# Determination of the pressure yielding a specified band gap for Rb2MnTe2 (Ibam)

A band gap of 0.49 eV, within 0.03 eV, was sought for Rb2MnTe2 (Ibam) by varying the pressure. All runs were performed with PBEsol in VASP. Only the values 0, 2, 4 and 8 GPa can be sampled in the calculations.

The calculation at 8 GPa, the first of the series, gave 0.18 eV. With the first run placed at the end of the range and its value found to be too low, the settings on one side were excluded. The calculation at 4 GPa followed and gave 0.48 eV. This lies within the tolerance, and the search was ended after two runs.